Screening crystals that contain oxygen for a target volume per atom

Target: a volume per atom of 10.63 Å³, within 0.10 Å³, among 13 crystals that contain oxygen. Candidates are calculated one at a time with RPBE+D3(BJ) in VASP.

Candidates, with mean atomic mass as already known:

```
candidate         structure  mean atomic mass (u)
MnO                 WC type                  35.5
HfO2               fluorite                  70.2
KTaO3      cubic perovskite                  53.6
SnO2               P4_2/mnm                  50.2
CdO               rock salt                  64.2
HfO2                 Pca2_1                  70.2
PbO2               fluorite                  79.7
CuO                 WC type                  39.8
HfO2               P4_2/nmc                  70.2
BaTiO3     cubic perovskite                  46.6
TiO2               P4_2/mnm                  26.6
BiClO                P4/nmm                  86.8
Al2O3                   R-3                  20.4
```

Among crystals that contain oxygen, a higher mean atomic mass mostly goes with a larger volume per atom, according to earlier results. The search uses this.

The first candidate is CuO, with a volume per atom of 8.73 Å³.

The value is too low. CdO, with a higher mean atomic mass of 64.2 u, comes next and gives 12.18 Å³.

The last two results, joined by a straight line, place the target near a mean atomic mass of 53.2 u. KTaO3, with 53.6 u, is closest of those left. Result: 12.02 Å³.

A candidate with a lower mean atomic mass should bring the value down. The next one is BaTiO3, whose mean atomic mass is 46.6 u, and it gives 11.61 Å³.

The search ended without a match. The results so far and the search rule place the wanted mean atomic mass between 39.8 u and 46.6 u. No untried candidate falls in that range. The closest result was for BaTiO3, at 11.61 Å³.